### Search among crystals of space group C2 that contain sulfur for a set transverse speed of sound

Target: a transverse speed of sound of 1.48 km/s, within 0.05 km/s, for one of 10 crystals of space group C2 that contain sulfur. Calculations are done one at a time with PET-MAD-S 1.6 in UPET.

Each candidate already has a calculated volume per atom. These are:

| candidate | volume per atom (Å³) |
|---|---|
| CdCu2SnSe2S2 | 22.8 |
| La2TaNbS8 | 23.6 |
| Al2Cu2TeS3 | 20.3 |
| In2Ag2SeS3 | 25.3 |
| In2Ag2Te3S | 31.3 |
| Al2In2Se3S3 | 21.4 |
| Nb4P4Se3S | 17.1 |
| CuAg5As2S8 | 21.9 |
| In2Au2SeS3 | 25.1 |
| Al2In2Se5S | 22.5 |

Among crystals of space group C2 that contain sulfur, a larger volume per atom mostly goes with a lower transverse speed of sound, according to earlier results. The choice follows this. First candidate: Al2In2Se5S, with a transverse speed of sound of 2.36 km/s. To bring the value down, In2Ag2SeS3 is chosen (volume per atom 25.3 Å³, larger). Result: 1.47 km/s. In2Ag2SeS3 meets the target with 1.47 km/s, after two runs.